The question addressed was at what share of Pb replaced by Cd the volume per atom of Pb (fcc) would be 22.4 Å³, with a tolerance of 0.4 Å³. It was answered by a series of MACE-MPA-0 calculations in MACE. The calculations were restricted to 0, 25, 50, 75 and 100 %, and no other settings were available.

A first calculation was carried out at 0 % and gave 31.3 Å³.

Because the opening run sat at an extreme of the range and its result exceeded the target, the search continued from the one side left open. Setting 25 % was tried next and yielded 29.7 Å³.

The change was in the right direction but insufficient, so the setting was moved on to 75 %, which gave 25.6 Å³.

Since the last step had not gone far enough, the next run was made beyond it, at 100 %, yielding 22.6 Å³.

The value was within the tolerance, so the search concluded after four runs.